Which biaxial strain in the (110) plane gives Ca2MgGe2Pb (P-4m2) the volume per atom we want?

For Ca2MgGe2Pb (P-4m2), the aim is a volume per atom of 28.1 Å³, within 0.1 Å³. The question is what biaxial strain in the (110) plane gets there, and MACE-MPA-0 calculations in MACE 0.3.16 answer it. Runs are possible at -2.4, -1.2, 0, +1.2 and +2.4 %, and at no other settings.

At +1.2 %, the starting point, the result is 28.6 Å³.
It is well established that stretching a crystal usually gives it more volume. Given that the current value is too high, -1.2 % is the natural next choice, and it yields 27.7 Å³.
By a linear estimate from the last two runs, the target lies near -0.1 %. The run at 0 %, the nearest setting available, gives 28.1 Å³.
With that, the target of 28.1 Å³ is met within the tolerance after three runs.